Search over strain along [001] under uniaxial stress for a wanted volume per atom in Ba2ZrSnO6 (P4/mmm)

Which strain along [001] under uniaxial stress brings the volume per atom of Ba2ZrSnO6 (P4/mmm) to 14.19 Å³ within 0.01 Å³? Rigid-ion Morse runs in LAMMPS decide it. Settings other than -3, -2, -1 and 0 % cannot be run.

Start at 0 %, giving 14.43 Å³. The value is too high. Since stretching a crystal usually gives it more volume, the next setting is -2 %, which gives 14.27 Å³.

A straight line through the last two results points to about -3.0 %. -3 % is the nearest setting and gives 14.19 Å³. This is within tolerance, and the search ends after three runs.